Matching a wanted formation energy within a set of crystals that contain barium

We search among 13 crystals that contain barium for one with a formation energy of −0.8501 eV/atom. A difference of 0.0900 eV/atom is allowed. Each candidate is calculated in turn with PBEsol in VASP. We already have the volume per atom for all candidates from earlier calculations. They are listed below.

| candidate | structure | volume per atom (Å³) |
|---|---|---|
| BaMnBiP | I4/mmm | 26.173 |
| Ba2NbInO6 | Fm-3m | 14.132 |
| BaCaRu2O6 | P4/mmm | 12.124 |
| Ba2Li3LaO7 | Pmmm | 13.549 |
| BaSrFe4P4 | Cmmm | 16.621 |
| BaSrZrSnO6 | P4/nmm | 14.064 |
| BaSiGe | R3m | 27.964 |
| BaNi2As2 | C2/m | 19.455 |
| Ba2Zr2N3F3 | P-4m2 | 15.614 |
| BaCu2Bi2O8 | R-3 | 14.447 |
| BaTiPCl | R3m | 22.899 |
| BaNb2SnO6 | P4/mmm | 13.303 |
| Ba3SnS4 | Pm-3m | 30.356 |

The volume per atom helps us here. In earlier results for crystals that contain barium, crystals with a larger volume per atom mostly also had a higher formation energy.

The first candidate is BaNi2As2. Its formation energy comes out as −0.6810 eV/atom. This is too high. So we pick a crystal with a smaller volume per atom: BaSrFe4P4, with 16.621 Å³. It gives −0.9110 eV/atom. This crystal meets the target of −0.8501 eV/atom. The search ends after two runs.